**Screening crystals of space group Cm by Debye temperature**

The search looks among 11 crystals of space group Cm for one with a Debye temperature of 458.8 K ± 8.0 K. Candidates are calculated one by one with PET-OMAD-S in UPET 0.3.1.

For each candidate, the mean nearest-neighbour distance is known from earlier calculations:

```
candidate,mean nearest-neighbour distance (Å)
Al7InSb2As2P4,2.43
Cs3RbPd2C4,2.19
Cd5SeS4,2.53
ZnCd3Hg4Te8,2.77
In4SbAs2P,2.62
GaInN2,2.00
AlGa2InAs2N2,2.11
Mg2ZnHgTe4,2.72
GeSn2TeSe3,2.78
Na2In2SeS3,2.70
ZnCd4Se4S,2.52
```

Earlier results for crystals of space group Cm show that those with a larger mean nearest-neighbour distance mostly have a lower Debye temperature. This guides the choice of candidates.

The first candidate is Cs3RbPd2C4, with a Debye temperature of 179.9 K. Too low. Next is GaInN2, whose mean nearest-neighbour distance is smaller at 2.00 Å. Result: 458.7 K. This crystal meets the target of 458.8 K, and the search stops here.